The aim is to find which of 9 crystals of space group P-3m1 has a transverse speed of sound of 3.808 km/s to within 0.100 km/s. Candidates are taken one at a time and calculated with PET-MAD-S 1.6 in UPET 0.3.1. The table below gives the mean nearest-neighbour distance for each candidate, taken from earlier calculations.

```
candidate	mean nearest-neighbour distance (Å)
KTlBr2	3.318
TaAl5	2.806
Ti3Ta3Al2C4	2.260
Ti4AlInN2	2.290
BaCd2Sb2	3.023
Li5AgCl6	2.584
Be2CdN2	1.914
Cs2LiGaH6	2.074
CsTlCl2	3.309
```

In crystals of space group P-3m1, as earlier results show, the transverse speed of sound mostly decreases as the mean nearest-neighbour distance becomes larger. This served as our guide in the search. The first candidate is TaAl5, and its transverse speed of sound comes out as 2.293 km/s. The result is below the target. We therefore pick Cs2LiGaH6, whose mean nearest-neighbour distance is smaller at 2.074 Å, and obtain 1.825 km/s. The result for Cs2LiGaH6 moved away from the target, against the rule of thumb, so the mean nearest-neighbour distance is not all that counts. We continue the search. To bring the value up, we take Be2CdN2, which has a smaller mean nearest-neighbour distance (1.914 Å). This gives 3.712 km/s. This crystal therefore meets the requirement, which completes the search after three runs.